10 films with (10-10) faces are candidates. Goal: electron affinity 3.527 eV within 0.080 eV. The electron affinity of each is computed in turn with LDA in PySCF 2.15.1. Geometry relaxation was done separately, with PBEsol. Band gap from earlier calculations, by candidate:

```
candidate,crystal structure,film,band gap (eV)
Sn3Te2S(10-10),P-3m1,7.5 Å,0.4
LiBr(10-10),wurtzite,10.7 Å,4.7
Sn3Se2S(10-10),P-3m1,7.2 Å,0.6
CdS(10-10),NiAs type,9.9 Å,0.6
AlSb(10-10),wurtzite,11.3 Å,1.0
Ca2HN(10-10),P-3m1,9.0 Å,1.4
HgS(10-10),P3_221,8.3 Å,1.2
CdTe(10-10),wurtzite,11.9 Å,1.3
GaN(10-10),wurtzite,11.0 Å,1.6
ZnSe(10-10),wurtzite,3.4 Å,2.3
```

Earlier results for films with (10-10) faces show that those with a larger band gap mostly have a smaller electron affinity. This guides the choice of candidates. Starting with HgS(10-10), the calculation gives 4.817 eV. A candidate with a larger band gap should bring the value down. The next one is ZnSe(10-10), whose band gap is 2.3 eV, and it gives 3.508 eV. This meets the target. Result: ZnSe(10-10), 3.508 eV, after two runs.